**Biaxial strain in the (10-10) plane and the in-plane stress of Hf (hcp)**

The aim is to find the biaxial strain in the (10-10) plane at which Hf (hcp) has an in-plane stress of 1.3 GPa within 0.3 GPa, using PBE calculations in CP2K. Runs are available only at -1.5, -0.75, +0.75 and +1.5 %.

The first run, at +1.5 %, gives 3.0 GPa. The current value is too high, and more stretching needs more tensile stress. This points to -0.75 % as the next setting. It gives -1.6 GPa. A linear estimate from the last two runs puts the target near +0.67 %. The closest setting available is +0.75 %, and it yields 1.5 GPa. This meets the target of 1.3 GPa within the allowed deviation. No further runs are needed.